The task was to find a crystal with a defect formation energy of 9.17 eV, within 0.30 eV, among 12 point defects in crystals that contain aluminium. Calculations used MACE-MPA-0+D3(BJ) in MACE, one crystal after another. Each candidate had an outward shift of the neighbours from previous calculations. These values are listed below.

```
candidate,crystal structure,defect,mean outward shift of neighbours (Å)
Sc2AlInO6,R3,"In-on-Sc antisite (site 1 of 2), cell of 40 atoms",0.05
AlGaIn2P4,I-4,"In vacancy (site 1 of 2), cell of 31 atoms",-0.24
AlGa5P3N3,P3m1,"Ga vacancy (site 3 of 5), cell of 47 atoms",0.07
AlGaO3,R-3,"O vacancy, cell of 39 atoms",-0.05
Al2TeSe,–,"Se vacancy, sheet, cell of 35 atoms",-0.35
Sc3AlIn2N6,P4mm,"Sc vacancy (site 2 of 3), cell of 47 atoms",0.15
AlGa2In5Sb8,Amm2,"Ga-on-Sb antisite (next to 2 Ga and 2 In), cell of 32 atoms",-0.17
Al3Ga2InAs6,Pm,"As vacancy (site 3 of 6), cell of 23 atoms",-0.33
Al3GaIn2N6,Cm,"Al vacancy (site 1 of 3), cell of 35 atoms",0.20
Ga3AlAs4,P3m1,"Ga vacancy (site 2 of 3), cell of 31 atoms",-0.28
Al2SeS,R3m,"Se-on-S antisite (site 2 of 2), cell of 32 atoms",0.06
Al2GaInO6,R3,"In vacancy, cell of 39 atoms",0.06
```

We relied on a trend seen in point defects in crystals that contain aluminium. Where the outward shift of the neighbours was larger, the defect formation energy was mostly higher too. The next candidate was picked on that basis. The Ga vacancy in AlGa5P3N3 was calculated first. The defect formation energy was 2.96 eV. This was too low. We picked the Al vacancy in Al3GaIn2N6, with a larger outward shift of the neighbours of 0.20 Å. The result was 8.99 eV. This was the one. It met the target of 9.17 eV, and the search ended after two runs.